Search for the biaxial strain in the (10-10) plane at which AlAgS2 (P3m1) reaches a given band gap

At which biaxial strain in the (10-10) plane does the band gap of AlAgS2 (P3m1) reach 2.372 eV, within 0.004 eV? Calculations with r2SCAN in the unnamed plane-wave code answer this. Runs are possible only at -1, -0.5, 0, +0.5 and +1 %.

The first run, at 0 %, gives 2.315 eV.

To find the direction from a result that is too low, a second run is made at +0.5 %, giving 2.253 eV.

From a straight line through the last two results, the target lies near -0.46 %. At -0.5 %, the closest available setting, the result is 2.370 eV.

That is close enough to 2.372 eV, and no further runs are made.